At which strain along [001] under uniaxial stress does the mean nearest-neighbour distance of SiSe2 (Ibam) reach 2.291 Å, within 0.001 Å? To answer this I ran calculations with PBE+D3(BJ) in GPAW. Runs are possible only at the following settings: -3.6, -2.4, -1.2 and 0 %.

At -3.6 %, the first calculation gave 2.289 Å. With the result too low, I relied on the fact that stretching a crystal usually moves its atoms apart. That points towards -1.2 %, which gave 2.295 Å. The last two runs, joined by a straight line, suggest about -2.8 %. At -2.4 %, the nearest setting available, the result was 2.292 Å. With this result the target is met within the tolerance, after three runs.